Search over 10 crystals of two elements for an elastic constant C11 of 87 GPa, within 4 GPa. Method: PBE+D3(BJ). Program: GPAW 26.7.0. One candidate per run. From earlier calculations, the candidates have the following values of mean nearest-neighbour distance.

```
candidate	mean nearest-neighbour distance (Å)
ZnSe (zinc blende)	2.447
PtSe2 (CdI2 type)	2.527
GaS (R-3m)	2.358
NbS2 (CdI2 type)	2.467
ZrTe2 (CdI2 type)	2.881
BiTe (P-3m1)	3.098
HfTe2 (CdI2 type)	2.869
InSe (P-6m2)	2.655
CdTe (zinc blende)	2.813
CuI2 (P4/mmm)	2.604
```

For crystals of two elements, earlier results indicate that the elastic constant C11 is mostly lower where the mean nearest-neighbour distance is larger. The search uses this to decide which candidate to try.

BiTe is calculated first. It gives 77 GPa.

This is too low. The next candidate is ZrTe2, whose mean nearest-neighbour distance is smaller, at 2.881 Å. It gives 76 GPa.

For ZrTe2, the value moved the wrong way. The mean nearest-neighbour distance is not the only factor. The search goes on. Since the value is below the target, a crystal with a smaller mean nearest-neighbour distance comes next. CdTe, whose mean nearest-neighbour distance is 2.813 Å, yields 51 GPa.

CdTe goes against the rule of thumb. Its result is further from the target. The mean nearest-neighbour distance alone does not decide. The search continues. Since the value is too low, we pick InSe with its smaller mean nearest-neighbour distance (2.655 Å) and obtain 65 GPa.

A straight line through the last two results puts the target at a mean nearest-neighbour distance of about 2.407 Å. Of the candidates left, ZnSe comes nearest, with 2.447 Å. It gives 87 GPa.

This is the crystal searched for. The search ends.